The target is a net spin moment per atom of 0.32 μB ± 0.02 μB. Among 8 crystals of space group P-4m2 that contain oxygen, candidates are calculated one by one using PBE (Quantum ESPRESSO). Geometries were taken from a preceding PBEsol relaxation.

For each candidate, the density of states near the Fermi level is available from earlier calculations and is given in the table below.

```
candidate  DOS within 0.2 eV of the Fermi level (states/eV per atom)
TiNbO4                                                         0.688
Y2Cr2S3O3                                                      0.351
Y2Co2S3O3                                                      0.636
Y2Ti2S3O3                                                      0.510
Y2Mn2S3O3                                                      0.422
Y2Fe2S3O3                                                      0.650
NbVO4                                                          0.274
TiWO4                                                          1.085
```

The selection is guided by earlier results for crystals of space group P-4m2 that contain oxygen: in these, the net spin moment per atom mostly falls as the density of states near the Fermi level rises.

1. Starting with TiWO4, the net spin moment per atom is 0.07 μB.
2. The result is too low. Next is a crystal with a lower density of states near the Fermi level: TiNbO4, with 0.688 states/eV per atom. It gives 0.15 μB.
3. The value falls short of the target. Y2Ti2S3O3, whose density of states near the Fermi level is lower at 0.510 states/eV per atom, is calculated next. It gives 0.10 μB.
4. The result for Y2Ti2S3O3 moved away from the target, contrary to the rule of thumb, indicating that density of states near the Fermi level is not the only factor. With the result too low, a lower density of states near the Fermi level was called for, and NbVO4 (0.274 states/eV per atom) came next, giving 0.33 μB.

With this result, the crystal matching the target of 0.32 μB is found.